Which of the crystals that contain palladium meets a set maximum zone-centre phonon frequency without LO shift

The goal is a maximum zone-centre phonon frequency without LO shift of 585 cm⁻¹, within 20 cm⁻¹, among 9 crystals that contain palladium. Each candidate is calculated in turn, using PBEsol in the unnamed plane-wave code. Known values of the mean nearest-neighbour distance, taken from earlier calculations, are given for all candidates in the table.

```
candidate           mean nearest-neighbour distance (Å)
BaPdS2O (Cmcm)                                    2.285
K2PdC2 (P-3m1)                                    2.096
Zn2CuPd (P4/mmm)                                  2.549
Co2PdSi6 (P-3m1)                                  2.289
BaZnPdSb2 (P4/nmm)                                2.884
BaPdO3 (P6_3/mmc)                                 2.170
PdPtCl4 (Pc)                                      2.290
La2ZnPd2Sn (Pc)                                   2.712
Pd3Se2 (R32)                                      2.514
```

For crystals that contain palladium, earlier results mostly pair a larger mean nearest-neighbour distance with a lower maximum zone-centre phonon frequency without LO shift. Candidates are picked with this in mind.

For Pd3Se2, the first candidate, the result is 223 cm⁻¹.

With the result too low, we turn to PdPtCl4, which has a smaller mean nearest-neighbour distance (2.290 Å). Result: 361 cm⁻¹.

The value lies below the target. Next is BaPdO3, whose mean nearest-neighbour distance of 2.170 Å is smaller, and it gives 594 cm⁻¹.

This crystal is the one sought, so the search ends after three runs.